We run SIESTA with PBEsol at several values of the strain along [1-100] under uniaxial stress until the minimum direct gap of Ga5In2P7 (R3m) lies within 0.020 eV of 0.927 eV. Runs are possible only at 0, +1.5, +3 and +4.5 %, and the search therefore stays within this set.

Starting at 0 %, we find 1.060 eV. The value from the first run is too high. That run used an extreme setting, so the search moves to the one side left open and tries +3 %. The result is 0.789 eV.

Drawing a straight line through the last two results, we expect the target at about +1.5 %. The run at +1.5 %, the nearest setting, yields 0.930 eV. This is close enough to the target of 0.927 eV, and the protocol ends after three runs.